## Crystals of space group P2_1: picking one by its mean nearest-neighbour distance

Among 11 crystals of space group P2_1, we want the one that reaches a mean nearest-neighbour distance of 2.500 Å, within 0.020 Å. We compute the mean nearest-neighbour distance with LDA in SIESTA, one crystal after another.

The table gives the mean atomic mass of each candidate, which we know from the start:

| candidate | mean atomic mass (u) |
|---|---|
| RuMoGe2 | 85.57 |
| CoIrSi2 | 76.83 |
| HfMoO4 | 56.41 |
| CoPdGe2 | 77.65 |
| ZrTiO4 | 33.85 |
| Ga3AsPN | 54.85 |
| PdIrGe2 | 110.97 |
| CoNiGe2 | 65.72 |
| ZrNbO4 | 41.35 |
| Mg2SiGeN4 | 25.67 |
| CoPdSi2 | 55.38 |

We lean on a trend from earlier results. In crystals of space group P2_1, the ones with a higher mean atomic mass mostly show a larger mean nearest-neighbour distance, and that tells us where to look. We begin with CoPdGe2 and get 2.392 Å. That is too low, so we pick a crystal with a higher mean atomic mass: RuMoGe2, at 85.57 u, which gives 2.458 Å. Since we're below the target, we try PdIrGe2, with its higher mean atomic mass of 110.97 u. It gives 2.566 Å. We stop the search at this point. Every result so far, read together with the search rule, points to a mean atomic mass from 85.57 u to 110.97 u. None of the remaining candidates sits in that interval. Of everything we computed, RuMoGe2 comes closest with 2.458 Å.